### Finding the biaxial strain in the (0001) plane at which Nb2PbO6 (R3) reaches a wanted band gap

For Nb2PbO6 (R3), we ask which biaxial strain in the (0001) plane gives a band gap of 2.763 eV, with a tolerance of 0.006 eV, and answer it with PBE runs in VASP. Runs can be performed at -1, -0.5, 0, +0.5 and +1 %, but not at any intermediate setting.

Our first run is at +1 % and gives 2.669 eV. A value that is too low at an end setting leaves only one direction open. Moving that way, we try 0 % next and find 2.749 eV.

Going further in the same direction, to −0.5 %, yields 2.781 eV. No available setting meets the tolerance. The neighbours −0.5 % and 0 % bracket the target of 2.763 eV, and 0 % comes closest at 2.749 eV. Linear interpolation puts the target near −0.22 %.